**Selecting from crystals that contain arsenic by bulk modulus**

Of 10 crystals that contain arsenic, the aim was to identify one with a bulk modulus of 81.3 GPa, to within 2.0 GPa. The bulk modulus was obtained with r2SCAN+D3(BJ) in VASP 6.6.1, candidate by candidate.

The table below lists the formation energy of the candidates, as obtained in earlier calculations.

| candidate | structure | formation energy (eV/atom) |
|---|---|---|
| AsPTe3 | C2/m | 0.108 |
| In2SbAs | P-4m2 | -0.265 |
| Mg2AsCl | P3m1 | -1.233 |
| Al4Sb3As | P-43m | -0.285 |
| Al4SbAs3 | P-43m | -0.473 |
| SbAsTeSe2 | P2/m | -0.093 |
| Al2SbAs | P-4m2 | -0.369 |
| Al4As3P | P-43m | -0.629 |
| Ga2SbAs | P-4m2 | -0.287 |
| SbAsTe3 | C2/m | -0.044 |

In selecting candidates, I relied on the trend found earlier for crystals that contain arsenic: those with a higher formation energy mostly showed a lower bulk modulus.

1. Starting with AsPTe3, the bulk modulus was found to be 35.8 GPa.
2. This was too low, so a crystal with a lower formation energy was tried next: Al4As3P, with a formation energy of -0.629 eV/atom. It gave 82.6 GPa.

It was thus the crystal the search had aimed at, and no further candidates were examined.